Finding the strain along [0001] under uniaxial stress that gives Hf3Nb3Al2C4 (P-3m1) a chosen uniaxial stress

For Hf3Nb3Al2C4 (P-3m1), the uniaxial stress should reach 1.10 GPa, within 0.30 GPa. The strain along [0001] under uniaxial stress needed is found with PET-MAD-S 1.6 in UPET. Calculations are available only at -1.5, -0.75, +0.75 and +1.5 %.

Starting at −1.5 %, the value is −4.24 GPa. +0.75 % comes next and gives 1.10 GPa. It was chosen because the value so far is too low and more stretching needs more tensile stress. The search therefore ends, since the result is within the tolerance.